We determine the biaxial strain in the (001) plane at which the mean nearest-neighbour distance of ZrTi2MoC4 (C2/m) reaches 2.1695 Å to within 0.0010 Å, using PET-MAD-S 1.6 calculations performed with UPET 0.3.1. Runs could be performed exclusively at -1.5, -1, -0.5 and 0 %, and no intermediate settings were considered.

At 0 %, the first result is 2.1773 Å. The value obtained so far is too high. Since stretching a crystal usually moves its atoms apart, the next run used -0.5 %, which gave 2.1724 Å. A linear estimate based on the last two runs places the target near -0.80 %. The closest available setting is -1 %, which yields 2.1672 Å. The target of 2.1695 Å lies between the results for -1 % and -0.5 %, which are neighbouring settings, but neither result falls within the tolerance. The closer of the two is -1 %, at 2.1672 Å. Linear interpolation between them reaches the target at approximately -0.78 %.